I am looking for the share of P replaced by N at which the lattice parameter a of AlGa4P5 (Imm2) comes to 3.47 Å (within 0.03 Å), using PBE in VASP. My runs are restricted to 0, 20, 60, 80 and 100 %.

At 0 % I get 3.90 Å. Since the first value, taken at one end of the available settings, was too high, the remaining candidates all lie on a single side. Next comes 20 %, and it gives 3.77 Å.

A straight line through the last two runs reaches the target at about 66 %. The nearest available setting is 60 %, which gives 3.48 Å. Since this is within the tolerance, no further runs were needed.

The table below lists all the runs I have described so far, in the order I made them.

| share replaced (%) | a (Å) |
|---|---|
| 0 | 3.90 |
| 20 | 3.77 |
| 60 | 3.48 |